# Search over the pressure for a target lattice parameter a of Sr2NbWO6 (P4/m)

The aim was to find the pressure at which the lattice parameter a of Sr2NbWO6 (P4/m) reached 5.5020 Å within 0.0060 Å. This was determined from LDA calculations in GPAW 26.7.0. The grid of settings comprised 0, 4, 8 and 12 GPa only.

The search began at 0 GPa, where the value was 5.5779 Å. The result was too high. It is known that pressure usually shortens the lattice parameters. The search therefore moved to 4 GPa, and this run gave 5.5384 Å.

From the last two points, a linear estimate put the target at roughly 7.7 GPa. The closest setting, 8 GPa, was used next and gave 5.5011 Å. With this result inside the tolerance, the search ended.